I want to know at which shear strain between [001] and [010] the band gap of MnGeO4 (Cmmm) comes to 0.44 eV, within 0.01 eV. To find out, I run PBE calculations in GPAW. I can only run the calculation at the following settings: 0, +1.5, +3 and +4.5 %.

I start with a run at 0 % and obtain 0.54 eV.

My first run used a setting at the end of the range, and its value came out too high. Only settings on one side remain, so I try +1.5 % next, which gives 0.51 eV.

A linear estimate based on the last two runs gives about +5.0 %. Since +4.5 % is the nearest setting available, I run it and find 0.43 eV.

This result lies within the tolerance of the target value, so no further run is needed.